The volume per atom of B4SbAsP2 (Pmm2) depends on the strain along [001] under uniaxial stress. Target: 13.656 Å³, tolerance 0.010 Å³. Each run is a PBEsol calculation in VASP. We can run at -1, 0, +1 and +2 % and at no other setting.

We begin at -1 % and get 13.413 Å³.

It is known that stretching a crystal usually gives it more volume. The value is too low, so 0 % is the next setting. It gives 13.490 Å³.

The last two points, joined by a straight line, hit the target near +2.2 %. Next run: +2 %. Result: 13.652 Å³.

This falls within the tolerance, and the search is done.

All runs are listed below in the order they were made.

| strain (%) | volume per atom (Å³) |
|---|---|
| -1 | 13.413 |
| 0 | 13.490 |
| 2 | 13.652 |